For Al2GaInO6 (R3), the strain along [11-20] under uniaxial stress is sought at which the uniaxial stress equals −4.85 GPa to within 0.50 GPa. The calculations employ PBEsol and were run in VASP 6.6.1. Calculations can be carried out only at the following settings: -1.6, -0.8, +0.8 and +1.6 %.

The initial run was made at −0.8 % and produced −2.46 GPa. It is established that more stretching needs more tensile stress. Given that the value so far is too high, the next setting to examine is −1.6 %, and its result is −4.91 GPa. The search is therefore complete, having required two runs in total.